Locating a crystal with a set electron affinity among films that contain barium

Objective: an electron affinity of 3.079 eV ± 0.090 eV among 11 films that contain barium. Method: HSE06@PBE in GPAW, one candidate per run. Structures used here come from an earlier relaxation with r2SCAN. For each candidate, the band gap from earlier calculations is as follows.

\begin{tabular}{lrrr}
\hline
candidate & crystal structure & film & band gap (eV) \\
\hline
BaSrTe2(001) & – & 13 Å, Ba at the surface & 2.339 \\
BaSe2(010) & C2/c & 7.2 Å & 1.610 \\
BaO2(001) & I4/mmm & 13.7 Å & 3.994 \\
CsBaI3(001) & Pnma & 10.1 Å & 4.664 \\
BaWO4(001) & I4\_1/a & 12.5 Å & 6.354 \\
BaTeS2(100) & P-42\_1m & 7.2 Å & 2.345 \\
BaSnS2(010) & P2\_1/c & 6.0 Å & 2.812 \\
BaCd2As2(10-11) & P-3m1 & 10.4 Å & 0.888 \\
BaCd2P2(11-20) & P-3m1 & 6.7 Å & 1.119 \\
Ba2YNbO6(110) & Fm-3m & 9.0 Å & 3.850 \\
BaMoS4(001) & I4\_1/a & 8.1 Å & 2.397 \\
\hline
\end{tabular}

Among films that contain barium, a larger band gap has mostly gone with a smaller electron affinity in earlier results, and the search uses this to choose the next candidate.

The first candidate is BaWO4(001). Its electron affinity comes out as 1.722 eV. Below target. The next candidate, BaO2(001), has a smaller band gap of 3.994 eV and returns 1.685 eV. BaO2(001) deviates from the expected trend: its value moved away from the target. Band gap alone does not determine the outcome. Continuing. Since the result is below target, BaSe2(010) is chosen for its smaller band gap of 1.610 eV. It gives 2.740 eV. The result is too low. BaCd2P2(11-20), with a smaller band gap (1.119 eV), follows and gives 3.084 eV. That matches the target of 3.079 eV, so this crystal is the one sought. The search is complete after four runs.